At what pressure does Cs2SnCl6 (Fm-3m) get a minimum direct gap of 2.52 eV, within 0.01 eV? Calculations with PBEsol in the unnamed code answer that. Keep in mind that calculations could only be done for 0, 0.5, 1 and 2 GPa.

I began at 0 GPa and got 2.60 eV.

With the first run at the end of the range already too high, the search could only move one way. Running 0.5 GPa gave 2.52 eV.

That matches 2.52 eV within tolerance, so the search is done.